Target: a minimum optical phonon frequency of 211.65 cm⁻¹ for Ti2N (I4_1/amd), within 1.00 cm⁻¹. Setting varied: biaxial strain in the (001) plane. Method: PET-OMat-S in UPET. The data set covers -1, 0, +1 and +2 % and no other settings.

Run 1 is at +2 %. The result is 190.85 cm⁻¹. The first result, from an end setting, was too low. Settings on one side are all that is left. We try +1 % next. The result is 201.31 cm⁻¹.

By a straight line through the last two points, the target lies at about 0.0 %. Nearest setting: 0 %. Result: 207.47 cm⁻¹. Drawing a straight line through the last two results puts the target near -0.7 %. The closest setting we can use is -1 %. The result is 211.68 cm⁻¹. This is close enough to 211.65 cm⁻¹. The search is complete.